### A crystal with a set elastic constant C44, chosen from crystals of space group P6/mmm

One candidate at a time, MACE-MPA-0 calculations in MACE give the elastic constant C44 of 11 crystals of space group P6/mmm, with the aim of reaching 33.9 GPa within 3.0 GPa.

The following table lists the mean nearest-neighbour distance of each candidate, taken from earlier calculations.

| candidate | mean nearest-neighbour distance (Å) |
|---|---|
| WB2 | 1.968 |
| In2Ni3Ag | 2.636 |
| KAl9Co2 | 2.526 |
| NbCo6Si6 | 2.360 |
| RhPb | 2.811 |
| ScFe5 | 2.495 |
| Cs2Cd3SeN2 | 2.617 |
| BaLi5 | 3.150 |
| YMn6Si4Ge2 | 2.486 |
| BaGe5 | 2.796 |
| WO3 | 1.933 |

Since earlier results for crystals of space group P6/mmm show that those with a larger mean nearest-neighbour distance mostly have a lower elastic constant C44, the mean nearest-neighbour distance of each candidate offered a guide to where its elastic constant C44 would lie.

The search starts with KAl9Co2, which gives an elastic constant C44 of 56.9 GPa. With the value too high, a candidate with a larger mean nearest-neighbour distance follows. RhPb, whose mean nearest-neighbour distance is 2.811 Å, gives 34.2 GPa. With this, the search has found the crystal it was looking for after two runs.